# Determination of the share of Pt replaced by Pd that gave CrPt3 (Cu3Au type) the wanted lattice parameter a

For CrPt3 (Cu3Au type), the share of Pt replaced by Pd was sought at which the lattice parameter a equalled 3.8329 Å to within 0.0020 Å. All runs used LDA in the unnamed plane-wave code. Runs were restricted to 0, 33.3, 50, 83.3 and 100 %.

At 50 %, the initial run yielded 3.8119 Å. The result fell short of the target, and a single run did not show which way to go. A second run at 83.3 % gave 3.7989 Å.

The result moved away from the target. The search switched to the other side, at 0 %, which gave 3.8333 Å. That value lay within the tolerance, and the search was closed. Interpolation between the runs placed the exact value of 3.8329 Å at about 0.9 %.